Finding the biaxial strain in the (0001) plane that gives YIn2BiO6 (P-3m1) a wanted minimum direct gap

This entry determines, by PBEsol calculations in VASP, the biaxial strain in the (0001) plane at which YIn2BiO6 (P-3m1) attains a minimum direct gap of 2.27 eV within 0.01 eV. Calculations can be done at 0, +1.5, +3 and +4.5 % and at no other settings.

A first calculation at 0 % yields 2.22 eV. I began at an extreme setting, and the value came out too low. That leaves the settings on a single side, and of these I take +3 % next. The result is 2.29 eV. On a straight line through the last two runs the target lies at about +2.1 %, so I go to +1.5 %, the nearest setting on offer. It gives 2.27 eV. With this value inside the tolerance, the search is complete after three runs.